Our task is to find, among 16 crystals of space group R3, a crystal whose density is 4.903 g/cm³, within 0.200 g/cm³. We use PBEsol in VASP 6.6.1 and calculate one candidate after another. We already have the mean atomic mass for all candidates, as listed here:

| candidate | mean atomic mass (u) |
|---|---|
| Sc2AlInSe6 | 70.55 |
| SrCaTi2O6 | 31.94 |
| Sc3AlGa4O12 | 31.64 |
| ZrHf3Zn4O12 | 54.01 |
| Li2IrOsO6 | 49.23 |
| MnRu3Ge4 | 81.08 |
| MnFeBiSbO6 | 53.75 |
| YAl4In3O12 | 36.66 |
| Ni3RuSi3Ge | 54.25 |
| ScTiAl2O6 | 24.28 |
| LuGa2InO6 | 52.52 |
| MgZnGeSnO6 | 37.70 |
| Ti2AlCuO6 | 28.23 |
| Y2ScBiO6 | 52.77 |
| Li2NbAsO6 | 27.77 |
| Li2ZrWO6 | 38.49 |

Here is a helpful pattern from earlier results: among crystals of space group R3, the mean atomic mass and the density mostly rise together. So we let the mean atomic mass guide our choice.

First we calculate MnRu3Ge4 and get a density of 9.724 g/cm³. Since the result is too high, the next candidate should have a lower mean atomic mass. We take YAl4In3O12 (36.66 u) and get 5.660 g/cm³. If we draw a straight line through the last two results, the target falls at a mean atomic mass of about 28.39 u. The closest remaining candidate is Ti2AlCuO6 (28.23 u), which gives 4.823 g/cm³. That is the crystal we wanted. The search ends here.